# Biaxial strain in the (001) plane needed for a given volume per atom in Ti3Nb2VN6 (Amm2)

For Ti3Nb2VN6 (Amm2), the aim is to locate the biaxial strain in the (001) plane at which the volume per atom equals 10.312 Å³ within 0.030 Å³. The runs below were done with PET-OMat-S in UPET. Calculations for this entry are available only at -1.5, 0, +1.5 and +3 %.

The first run, at 0 %, gives 9.898 Å³. The value so far is too low, and since stretching a crystal usually gives it more volume, the next setting to try is +1.5 %, which gives 10.108 Å³. Taking a straight line through the previous two runs, the target falls at about +3.0 %, and the closest setting that can be used, +3 %, produces 10.323 Å³. The result lies within the allowed deviation from the target, so the search ends after three runs.